We want to find the pressure at which YbMnReSb2 (P3m1) has a volume per atom of 22.885 Å³, give or take 0.060 Å³. To find it, we run PBE in VASP. The set of possible runs is limited to 0, 1, 2 and 4 GPa.

Starting at 0 GPa, the result is 23.071 Å³. The current value is too high. It is known that pressure lowers the volume per atom. Following that, the next setting is 2 GPa, with a result of 22.464 Å³. A linear estimate from the last two points puts the target near 0.6 GPa. So we go to 1 GPa, the closest available setting, and get 22.763 Å³. Neither 0 GPa nor 1 GPa gives a result within the tolerance of the goal, even though 22.885 Å³ lies between them and they are neighbours. The closer one is 1 GPa, which gives 22.763 Å³. Interpolating linearly between the two results, we would expect to reach the target at about 0.6 GPa.